Crystals that contain yttrium screened by Fermi velocity

Among 13 crystals that contain yttrium, one with a Fermi velocity of 1.730 ×10⁵ m/s, within 0.200 ×10⁵ m/s, was sought. Each candidate was calculated in turn with r2SCAN in the unnamed plane-wave code. The volume per atom of each candidate was known from earlier calculations and is listed below.

```
candidate     structure  volume per atom (Å³)
Y2B                R-3m                 26.64
YSi2             I4/mmm                 22.04
YAl3         Cu3Au type                 19.13
YHfN2              R-3m                 12.88
YInCu2          Heusler                 17.94
YZrHf2             Pmm2                 24.65
YTe           rock salt                 29.30
YPtSn      half-Heusler                 24.16
YSi2               R-3m                 20.95
YAg2             I4/mmm                 21.22
YMg3              Fm-3m                 24.45
LuYCu2          Heusler                 19.91
Li3Y              Fm-3m                 23.65
```

The choice of the next candidate was guided by earlier results for crystals that contain yttrium: in these, a larger volume per atom was mostly found together with a lower Fermi velocity.

The first calculation, for YSi2 (R-3m), gave a Fermi velocity of 5.773 ×10⁵ m/s.

This was too high, so a crystal with a larger volume per atom came next: Y2B, with a volume per atom of 26.64 Å³. It gave 1.800 ×10⁵ m/s.

This was the crystal that had been looked for, and the search ended after two runs.